We looked for the biaxial strain in its plane at which the maximum zone-centre phonon frequency without LO shift of PtSe2 (single layer) comes to 227.28 cm⁻¹, allowing a tolerance of 0.60 cm⁻¹. Each run used PBE in SIESTA. Calculations are available only at the following settings: -1.5, 0, +1.5 and +3 %.

At +1.5 %, the starting point, the result is 221.99 cm⁻¹. That is too low, and one run alone does not show which way to move, so a second run was made at +3 %. It gives 217.20 cm⁻¹. From the last two runs, a linear estimate places the target at about -0.2 %. At 0 %, the closest available setting, the result is 227.50 cm⁻¹. That is close enough to the target of 227.28 cm⁻¹, and the search ends.